In this example we search 8 crystals of space group Pmma that contain oxygen for a band gap of 0.64 eV, allowing 0.10 eV, and we calculate the band gap of one candidate at a time with LDA in SIESTA.

Earlier calculations provide the volume per atom for each of the candidates, and we collect these values in the table that follows.

```
candidate	volume per atom (Å³)
CaPbO2	15.3
TiSiO4	20.1
CaSnO2	14.7
ZrSiO4	22.8
WGeO5	10.7
HfSiO4	22.4
SiGeO4	18.8
SnSiO4	22.2
```

Among crystals of space group Pmma that contain oxygen, a larger volume per atom has mostly gone together with a larger band gap in earlier results. We use this trend to decide which candidate to try next.

The search opens with WGeO5, whose calculated band gap is 0.00 eV.

To raise the result, a candidate with a larger volume per atom is selected: CaSnO2 (14.7 Å³), giving 0.63 eV.

This crystal thus meets the target of 0.64 eV within the tolerance, and the search is complete after two runs.